**Matching a required electron affinity within a set of films that contain indium**

The task is to find which of 14 films that contain indium has an electron affinity of 4.10 eV, within 0.03 eV. The electron affinity is calculated for one candidate at a time with PBE in CP2K. For each candidate, the mean nearest-neighbour distance is already known from earlier calculations:

<table>
<tr><th>candidate</th><th>crystal structure</th><th>film</th><th>mean nearest-neighbour distance (Å)</th></tr>
<tr><td>Al2Ga5In3N10(11-20)</td><td>–</td><td>8 Å, Al at the surface</td><td>1.927</td></tr>
<tr><td>InAs(110)</td><td>zinc blende</td><td>10.9 Å</td><td>2.673</td></tr>
<tr><td>InP(10-10)</td><td>wurtzite</td><td>10.8 Å</td><td>2.545</td></tr>
<tr><td>InN(110)</td><td>–</td><td>11 Å, In at the surface</td><td>2.146</td></tr>
<tr><td>GaInN2(010)</td><td>Pmc2_1</td><td>11.8 Å</td><td>2.011</td></tr>
<tr><td>AlIn2N3(110)</td><td>–</td><td>11 Å, Al at the surface</td><td>2.022</td></tr>
<tr><td>AgInTe2(110)</td><td>I-42d</td><td>6.8 Å</td><td>2.793</td></tr>
<tr><td>GaInSbP(11-20)</td><td>R3m</td><td>6.4 Å</td><td>2.546</td></tr>
<tr><td>GaInSbAs(100)</td><td>Pmm2</td><td>10.9 Å</td><td>2.624</td></tr>
<tr><td>InBP2(11-20)</td><td>R3m</td><td>7.3 Å</td><td>2.097</td></tr>
<tr><td>GaInAs2(11-20)</td><td>R3m</td><td>8.3 Å</td><td>2.533</td></tr>
<tr><td>AlInTeC(11-20)</td><td>R3m</td><td>3.6 Å</td><td>2.194</td></tr>
<tr><td>In2PN(110)</td><td>–</td><td>8 Å, N at the surface</td><td>2.285</td></tr>
<tr><td>In3Sb2As(010)</td><td>Imm2</td><td>20.3 Å</td><td>2.754</td></tr>
</table>

In films that contain indium, the electron affinity is mostly smaller when the mean nearest-neighbour distance is larger, as earlier results show. The search uses this trend to pick candidates. First calculated is In3Sb2As(010). Its electron affinity comes out as 4.49 eV. To lower the result, the search moves to a larger mean nearest-neighbour distance, choosing AgInTe2(110) (2.793 Å). Its result is 4.10 eV. The value meets the target 4.10 eV within the tolerance, so this crystal is the result of the search.